The question is at which shear strain between [010] and [001] the band gap of Si7SnC8 (Pm) reaches 2.404 eV, within 0.008 eV. Calculations with HSE06@PBE in GPAW 26.7.0 are used to answer it. The crystal structures were relaxed beforehand with PBE. It should be recorded that runs were possible at 0, +2.25, +4.5 and +6.75 % and at no other settings.

Starting at 0 %, the calculation yielded 2.419 eV. Because the first run was made at the extreme setting and its result was too high, the search can proceed in one direction only. The run at +4.5 % followed and gave 2.341 eV.

With the target between the values at 0 % and +4.5 %, the intermediate setting +2.25 % was tried. It gave 2.400 eV. The target is thus met within the tolerance, and the search concludes.